# Which biaxial strain in the (100) plane gives LiAgBrCl (P4/mmm) the wanted band gap

To find the biaxial strain in the (100) plane that gives LiAgBrCl (P4/mmm) a band gap of 1.234 eV within 0.009 eV, I ran revTPSS calculations in VASP. These values rest on structures relaxed with PBE. The available settings for runs are -2.4, -1.2, 0, +1.2 and +2.4 %, and no others.

Run one, at 0 %: 1.187 eV. Since the result is too low and a single run shows no direction, I ran +2.4 % next. It gives 1.270 eV. A straight line through the last two runs reaches the target at about +1.4 %. The nearest available setting is +1.2 %, which gives 1.229 eV. That is close enough to 1.234 eV, so no further runs are needed.